At which pressure does H3C8N2O2 (P2_1) have a band gap of 1.04 eV, within 0.01 eV? We answer this question with rVV10 calculations in Quantum ESPRESSO. For this question, the available settings are 0, 1.5, 4.5 and 6 GPa, and we cannot compute any values in between.

We start at 6 GPa and obtain 1.01 eV. I start at one end of the range, and the result falls short. This leaves settings on one side only. With 1.5 GPa, the value becomes 1.18 eV. The runs at 1.5 GPa and 6 GPa fall on opposite sides of the target. We try 4.5 GPa in between and get 1.06 eV. The target of 1.04 eV lies between the results for 4.5 GPa and 6 GPa, two neighbouring settings, but neither result falls within the tolerance. The closest is 4.5 GPa, with 1.06 eV. A straight line between the two results reaches the target at about 5.1 GPa.